We look for a mean nearest-neighbour distance of 2.916 Å, within 0.050 Å, among 12 crystals that contain calcium, calculating one candidate at a time with PET-OMAD-S+D3(BJ) in UPET. For guidance we use the mean atomic mass, which is known for all candidates:

| candidate | structure | mean atomic mass (u) |
|---|---|---|
| Ca2ZrTiO6 | P4/mmm | 32 |
| CaTiO3 | R-3 | 27 |
| Ba2CaTeO6 | I4/m | 54 |
| BaCaTi2O6 | Fm-3m | 37 |
| CaSeO4 | I4_1/a | 31 |
| SrCaTi2O6 | I-42m | 32 |
| Sr2Ca2AsPBr2 | I4/mmm | 65 |
| CaC2 | C2/c | 21 |
| SrCaPBr | P4/mmm | 60 |
| CaTa2O6 | P4_2/mnm | 55 |
| Ba2CaMoO6 | I4/m | 51 |
| CaAl2S4 | spinel | 32 |

Earlier results show a rule for crystals that contain calcium: if the mean atomic mass is higher, the mean nearest-neighbour distance is mostly larger too. The choice follows this rule. The calculation for CaAl2S4, the first candidate, gives 2.454 Å. This lies below the target. A crystal with a higher mean atomic mass comes next, namely Ba2CaMoO6 (51 u), and the result is 2.115 Å. The rule of thumb fails for Ba2CaMoO6: its result moved away from the target. The mean atomic mass is not the whole story, so we go on. Since the value is too low, the next candidate has a higher mean atomic mass: Sr2Ca2AsPBr2 with 65 u, giving 2.950 Å. That matches 2.916 Å closely enough, and we have found our crystal.